# Finding the biaxial strain in the (001) plane at which Sr2HfMnO6 (P4/mmm) reaches a target strain normal to the plane

Which biaxial strain in the (001) plane gives Sr2HfMnO6 (P4/mmm) a strain normal to the plane of 0.6 %, within 0.1 %? Runs with PBEsol in VASP are carried out until this is settled. Runs are available at -2.4, -1.2, +1.2 and +2.4 % and at no other settings.

At +2.4 %, the calculation yields −1.0 %. Because the current value is too low and a crystal that is stretched in a plane usually gets thinner across it, the setting is moved accordingly. The run at −1.2 % gives 0.6 %. This agrees with the target of 0.6 % within the tolerance, which concludes the search after two runs.